A crystal with a set effective electron mass among crystals that contain aluminium

The aim is to find, among 13 crystals that contain aluminium, one with an effective electron mass of 0.495 mₑ, within 0.020 mₑ. Candidates are calculated one by one with PBEsol in SIESTA. All calculations use structures previously relaxed with PBE. The minimum direct gap of every candidate is known from earlier calculations:

| candidate | structure | minimum direct gap (eV) |
|---|---|---|
| Al3BAs4 | Cm | 0.4 |
| Sc3Al3In2N8 | Pm | 1.8 |
| Sc2Al3CuO8 | P1 | 2.1 |
| YAl2BiO6 | R32 | 2.5 |
| CaAl2S4 | spinel | 2.6 |
| LuAlGaInO6 | Cm | 2.0 |
| KZr2AlO6 | Amm2 | 3.5 |
| LaAl2BiO6 | P-3m1 | 2.4 |
| CaAl4PbTe8 | P422 | 1.6 |
| ScAl2BN4 | P3m1 | 2.3 |
| AlIn4P5 | R3m | 0.8 |
| Al2Ga3SbAs4 | Imm2 | 0.4 |
| La3ScAl2O9 | P4/mmm | 2.9 |

In earlier results for crystals that contain aluminium, those with a larger minimum direct gap mostly have a larger effective electron mass. The choice of candidate follows this trend.

First calculated is YAl2BiO6: 0.370 mₑ.

Since the result lies below the target, La3ScAl2O9 comes next, with a larger minimum direct gap of 2.9 eV. Its value is 0.570 mₑ.

A straight line through the last two results puts the target at a minimum direct gap of about 2.8 eV. Of the remaining candidates, CaAl2S4 comes nearest, at 2.6 eV, and gives 0.493 mₑ.

That matches the target of 0.495 mₑ, so this is the crystal sought. The search ends after three runs.